Searching crystals that contain oxygen for a target minimum direct gap

The task is to find which of 11 crystals that contain oxygen has a minimum direct gap of 2.43 eV, within 0.20 eV. The minimum direct gap is computed with PBE+D3(BJ) in GPAW 26.7.0, one candidate at a time. Before these calculations, all structures had been relaxed with LDA.

The table below gives the known mean atomic mass of each candidate.

```
candidate                  mean atomic mass (u)
CaSnO3 (R3m)                                 41
RbLiO (P6_3/mmc)                             36
SiO2 (P6_422)                                20
Si2N2O (Cmc2_1)                              20
SiO2 (P4_12_12)                              20
KLaSn2O6 (P4/mmm)                            51
CaSnO3 (cubic perovskite)                    41
LiLaSn2O6 (Pmm2)                             48
SiO2 (P6_222)                                20
CaSnO3 (P4mm)                                41
GeO2 (rutile)                                35
```

We rely on a trend seen earlier for crystals that contain oxygen: where the mean atomic mass is higher, the minimum direct gap is mostly smaller. This helps decide which candidate comes next.

The first candidate is SiO2 (P6_222), and its minimum direct gap comes out at 6.28 eV.

Too high. We move to a crystal with a higher mean atomic mass, namely LiLaSn2O6 (48 u), which gives 2.38 eV.

This is close enough to the target, and the search among the candidates ends here after two runs.